For CuI (zinc blende), the thickness of a film with (110) faces is varied until the ionisation energy equals 4.821 eV within 0.002 eV. Each run uses r2SCAN in VASP 6.6.1. The settings at which a run can be performed are 6.3, 10.6, 14.8 and 19 Å, and no intermediate values are available.

A first calculation at 19 Å gives 4.813 eV. Because the starting setting lies at the edge of the range and its result is too low, the remaining settings all lie on one side. Of these, 14.8 Å is run next and yields 4.818 eV. The last step moved the value in the right direction but not far enough. The next run goes further, to 10.6 Å, and gives 4.822 eV. That lies within the tolerance, so no further run is needed. Total: three runs.

Below, the complete sequence of runs is given as a table, from first to last.

| thickness (Å) | ionisation energy (eV) |
|---|---|
| 19 | 4.813 |
| 14.8 | 4.818 |
| 10.6 | 4.822 |